Task: among 13 crystals that contain cobalt, find one with a longitudinal speed of sound of 5.33 km/s, within 0.10 km/s. Each candidate is calculated separately with SevenNet-l3i5 in SevenNet. For every candidate, the mean atomic mass is already available:

```
candidate,structure,mean atomic mass (u)
CoNiRu,I4mm,73
TiAl6Co6,P6/mmm,43
CoPdSi,P6_3/mmc,64
Fe3Co2Ni,P-3m1,57
Mg11Co2,I-43m,30
Na3Co3GeO8,P2/m,30
Co5Ir,Amm2,81
CoCu5Sn6,R-3,91
Zr2CoNi3Si4,C222,53
MnCoB2,Amm2,34
CoPdSi2,Pmc2_1,55
CoNiCuPd,Pmm2,72
V4Co2Ni2Si3Ge,Fmm2,50
```

For crystals that contain cobalt, the mean atomic mass and the longitudinal speed of sound mostly move in opposite directions in earlier results, with a higher mean atomic mass going with a lower longitudinal speed of sound. The choice below follows this.

The first candidate is CoCu5Sn6, with a longitudinal speed of sound of 3.61 km/s. With the value below the target, CoPdSi is chosen for its lower mean atomic mass of 64 u. It yields 5.73 km/s. Next, a linear estimate from the last two results gives a mean atomic mass of about 69 u, so CoNiCuPd (72 u) is calculated. It gives 5.17 km/s. Here the search comes to an end without finding a suitable crystal. Based on the results and on the rule used to choose candidates, a mean atomic mass between 64 u and 72 u would be needed, but none of the untried candidates has one. For reference, the closest result was for CoNiCuPd, at 5.17 km/s.